Of 15 crystals of space group P2/m, we looked for one with a formation energy of -2.242 eV/atom to within 0.100 eV/atom, calculating the formation energy with PBE in VASP for one candidate at a time.

The known mean atomic mass of all candidates is given below.

```
candidate	mean atomic mass (u)
LaScO3	46.37
RuMoTe2Se2	101.69
W3Mo	161.87
NbMo3N4	54.60
Cr7Cd2Sn6	86.74
Au2PdPt	173.86
HfPtP2Cl2	84.40
Cr2FeCoMo2B4	45.39
NbPtTe2Se2	116.85
Mg3HgO4	42.19
SrLi8CdB4O12	18.88
ZnGa11Co4	66.75
TaW3O8	71.71
Ge3SnO8	38.72
Ti3GeO8	28.69
```

Among crystals of space group P2/m, earlier results had shown that the formation energy was mostly higher where the mean atomic mass was higher. We used this to pick candidates.

1. We started with Ge3SnO8, which gave -1.584 eV/atom.
2. This was too high, so the next candidate had a lower mean atomic mass: SrLi8CdB4O12, at 18.88 u. It gave -2.293 eV/atom.

It met the target of -2.242 eV/atom, so no further crystals were examined.